The density across crystals of space group Cmcm and how to locate a target value

Here we search 11 crystals of space group Cmcm for a density of 16.998 g/cm³ within 0.300 g/cm³. We run EAM calculations in LAMMPS 22 Jul 2025, one candidate after the other.

The mean atomic mass of all candidates is known beforehand and is given in the table.

| candidate | mean atomic mass (u) |
|---|---|
| Fe2CoPd | 69.26 |
| Cu | 63.55 |
| FeCo2 | 57.90 |
| Ti2Pd3 | 83.00 |
| Cu3Ag3Pt | 101.33 |
| NiCu2 | 61.93 |
| FeNi6Pt | 75.39 |
| MgAl2 | 26.09 |
| WMo2 | 125.25 |
| Au2Pt | 196.34 |
| Ni | 58.69 |

Earlier results for crystals of space group Cmcm show that those with a higher mean atomic mass mostly have a higher density. We use this to guide the choice.

Our first calculation is for FeNi6Pt, with a result of 11.252 g/cm³. To bring the result up, we pick a crystal with a higher mean atomic mass, namely Cu3Ag3Pt at 101.33 u. The calculation gives 11.730 g/cm³. That is too low, so we turn to a crystal with a higher mean atomic mass: WMo2, with 125.25 u. It gives 13.158 g/cm³. Fitting a straight line through the last two points, we aim for a mean atomic mass of about 189.57 u. That leads us to Au2Pt (196.34 u), which gives 20.053 g/cm³. After four runs, the search ends without a match. The results so far, together with the rule that guided the search, place the wanted crystal at a mean atomic mass between 125.25 u and 196.34 u, but none of the untried candidates falls in that range. The closest result was that of Au2Pt, at 20.053 g/cm³.